The task: among 8 crystals that contain nitrogen, find one with an effective hole mass of 0.214 mₑ, within 0.010 mₑ. Each candidate is calculated in turn with SCAN+rVV10 in VASP 6.6.1.

Below is the band gap of each candidate, taken from earlier calculations.

```
candidate     structure  band gap (eV)
HfCdN2             P3m1           1.42
GaN            wurtzite           2.24
Hf2CN4            P-3m1           2.80
GaBN2             P-4m2           3.57
AlGaIn4N6          P3m1           0.54
AlN           rock salt           5.55
Al2InSi3C3N3       P31m           3.35
AlGaPN           Pmc2_1           0.51
```

We can use a trend here. Earlier results for crystals that contain nitrogen show that the effective hole mass is mostly larger where the band gap is larger. This points to the next candidate.

1. For GaN, the first candidate, the calculation gives 0.420 mₑ.
2. Too high. We move to a smaller band gap and pick HfCdN2 (1.42 eV). The result is 0.383 mₑ.
3. The value is above the target. Next is AlGaIn4N6, with a smaller band gap of 0.54 eV. It gives 0.218 mₑ.

It meets the tolerance. This crystal is the answer, found after three runs.